### Finding the pressure at which LaGa2Ni (Cmmm) reaches a target volume per atom

The volume per atom of LaGa2Ni (Cmmm) depends on the pressure. Using PET-OMAD-S in UPET, we search for the setting that brings it to 18.550 Å³, within 0.100 Å³. Calculations can be carried out only at the following settings: 0, 3, 6, 9 and 12 GPa.

The first run, at 0 GPa, gives 19.142 Å³. Because the current value is too high and pressure lowers the volume per atom, the setting is moved accordingly. The run at 6 GPa gives 17.987 Å³.

According to a straight line through the last two points, the target lies at roughly 3.1 GPa. At 3 GPa, the nearest available setting, the value is 18.513 Å³. Since this is within the tolerance, the search is complete.

For reference, the following table summarises every run in the sequence in which it was performed.

```
pressure (GPa)	volume per atom (Å³)
0	19.142
6	17.987
3	18.513
```